The question was at which strain along [001] under uniaxial stress the mean nearest-neighbour distance of BaSrHf2O6 (P4/mmm) reached 2.236 Å, within 0.001 Å. We answered it with r2SCAN calculations in VASP 6.6.1. The available settings were -1, -0.5, 0, +0.5 and +1 %. No others could be used.

At 0 %, the first run gave 2.229 Å. The current value was too low. The next step followed from the fact that stretching a crystal usually moves its atoms apart. We chose +1 %. It gave 2.236 Å. That met the tolerance. The search was over after two runs.